# Progress report: searching crystals of the CsCl type that contain tungsten for a chosen volume per atom

Using PBE in Quantum ESPRESSO 7.5, we calculate the volume per atom of 8 crystals of the CsCl type that contain tungsten one at a time until we find one at 14.6 Å³, within 0.1 Å³.

The following table lists the mean atomic mass of each candidate, known before the search.

| candidate | mean atomic mass (u) |
|---|---|
| TiW | 116 |
| InW | 149 |
| WMo | 140 |
| TaW | 182 |
| FeW | 120 |
| AuW | 190 |
| NbW | 138 |
| WSi | 106 |

We let earlier results guide the search. For crystals of the CsCl type that contain tungsten, those with a higher mean atomic mass have mostly shown a larger volume per atom.

A first run for NbW yields 17.0 Å³.

Too high. We therefore moved to a lower mean atomic mass and took WSi, with 106 u. It yields 14.3 Å³.

Drawing a straight line through the last two results, we expect the target at a mean atomic mass of roughly 110 u. TiW, with 116 u, is the nearest remaining candidate and gives 16.0 Å³.

After three runs, we stop here without a suitable crystal. To meet the target of 14.6 Å³, the mean atomic mass should lie between 106 u and 116 u, as both our results and the search rule indicate. No remaining candidate has mean atomic mass in that interval. The closest we came was WSi, with 14.3 Å³.